The question is which of 10 crystals of space group Amm2 reaches a band gap of 2.5 eV to within 0.1 eV. Candidates are calculated one after another with PBEsol in GPAW 26.7.0.

Earlier calculations give the following values of formation energy for the candidates.

| candidate | formation energy (eV/atom) |
|---|---|
| Al4As3P | -0.46 |
| ZrTiNiSi3 | -0.61 |
| Ta3W3B2P2 | -0.46 |
| MgZrTiO5 | -3.16 |
| TaBiSb2O10 | -1.41 |
| In2Cu3Sb | 0.13 |
| Hf3GeO8 | -2.96 |
| AlIn3AsP3 | -0.27 |
| Ti3Mn3InAs | -0.14 |
| SrTaSi2Sn2 | 0.16 |

Among crystals of space group Amm2, earlier calculations indicate that a higher formation energy usually goes with a smaller band gap, and the search is guided accordingly.

The calculation of In2Cu3Sb, as first candidate, yields 0.0 eV.

Since the value lies below the target, Hf3GeO8 is chosen for its lower formation energy of -2.96 eV/atom. Its result is 2.5 eV.

The crystal sought has thus been found, and the search is complete.